### Search over share of Se replaced by Te for a chosen lattice parameter c of Bi2SeO2 (I4/mmm)

For Bi2SeO2 (I4/mmm) we search for the share of Se replaced by Te that gives a lattice parameter c of 12.2145 Å within 0.0030 Å. Each run is a MACE-MPA-0+D3(BJ) calculation in MACE. Runs are possible only at 0, 7.69, 12.5 and 20 %.

Starting point: 20 %, which gives 12.2324 Å. The first run sat at one end of the available range and came out too high, so only settings on one side remain. The next run uses 7.69 % and gives 12.1902 Å. The linear estimate from the two latest results is about 14.8 %. At 12.5 %, the nearest available setting, the result is 12.2130 Å. This is close enough to the target of 12.2145 Å, and the search stops after three runs.